We want to find the biaxial strain in the (001) plane at which ZnIn2Te4 (I-4) has a strain normal to the plane of −0.97 %, give or take 0.20 %. To find it, we run PBE+D3 in CP2K. Runs exist for -1.6, -0.8, +0.8 and +1.6 %. Those are the only settings we can pick from.

Our first setting is +1.6 %, and it gives −1.70 %. The value so far is too low. We know that a crystal that is stretched in a plane usually gets thinner across it, so the next setting should lie on the side that corrects this. That points to −0.8 %, which gives 0.82 %. Using a straight line through the two latest runs, we'd expect the target at about +0.90 %. We run the nearest setting, +0.8 %, and get −0.84 %. That is within the tolerance, so the search ends here, after three runs.

The table below gathers the runs we just walked through, listed in the order they were done.

```
strain (%),normal strain (%)
1.6,-1.70
-0.8,0.82
0.8,-0.84
```